Among 12 crystals of space group Cm, we seek one with a band gap of 0.8 eV within 0.1 eV. The band gap is calculated for one candidate at a time with PBEsol in VASP.

For every candidate, the mean atomic mass is available beforehand and is summarized in the table.

| candidate | mean atomic mass (u) |
|---|---|
| GaSb2N3 | 59.2 |
| Al2In4Sb2AsP3 | 77.1 |
| In5As4P | 90.5 |
| In2Ag2Si | 94.7 |
| NaPTeH2O3 | 28.9 |
| Sn2P2IBr | 84.4 |
| LaP3O8 | 30.0 |
| Y2AlGaN4 | 41.3 |
| Ta2W3N5 | 98.3 |
| Ba2Zr3HfSn2O12 | 57.8 |
| Mg2BeCdS4 | 37.3 |
| Nb2AsP | 72.9 |

Earlier results for crystals of space group Cm show that those with a higher mean atomic mass mostly have a smaller band gap. This tendency guides the choice of candidates.

For the first candidate, Sn2P2IBr, the calculation yields 0.4 eV. The value lies below the target. The next candidate, Al2In4Sb2AsP3, has a lower mean atomic mass of 77.1 u and gives 0.2 eV. Contrary to the rule of thumb, Al2In4Sb2AsP3 moved the result away from the target. Evidently the mean atomic mass does not account for everything, and the search goes on. With the result too low, Nb2AsP is selected for its lower mean atomic mass (72.9 u). Its calculated value is 0.0 eV. The result for Nb2AsP moved away from the target, contrary to the rule of thumb, indicating that the mean atomic mass is not the only factor. The search continues. With the result too low, GaSb2N3 is selected for its lower mean atomic mass (59.2 u). Its calculated value is 0.7 eV. Its result meets the target of 0.8 eV, so this is the crystal that was looked for.